**Control of the Fermi velocity of Fe2CoNi (P4/mmm) by the biaxial strain in the (001) plane**

Which biaxial strain in the (001) plane gives Fe2CoNi (P4/mmm) a Fermi velocity of 2.03 ×10⁵ m/s, within 0.01 ×10⁵ m/s? Runs with LDA in VASP 6.6.1 settle the question. The geometries used here had been relaxed with PBE. Calculations are available only at the following settings: -1, -0.5, 0, +0.5 and +1 %.

A first run is made at −1 %. It gives 2.01 ×10⁵ m/s.

A value that is too low at an extreme setting leaves one direction open. The search moves to −0.5 %, which gives 2.03 ×10⁵ m/s.

The result meets the target of 2.03 ×10⁵ m/s within the tolerance, so no further run is needed. The search took two runs.